**SiC (zinc blende): the shear strain between [110] and [001] that gives a wanted mean nearest-neighbour distance**

Question: which shear strain between [110] and [001] gives SiC (zinc blende) a mean nearest-neighbour distance of 1.8788 Å, to within 0.0006 Å? Runs with UPET at the PET-MAD-S 1.6 level settle it. Runs are available only at 0, +0.75, +1.5 and +2.25 %.

At +0.75 %, the starting value is 1.8829 Å. The value is too high. With only one point, the direction is unclear, so we try +2.25 %, which gives 1.8749 Å. From a straight line through the last two runs, the estimate is +1.52 %. The run at +1.5 %, nearest to it, gives 1.8789 Å. The target, 1.8788 Å, is met within tolerance, and the search ends.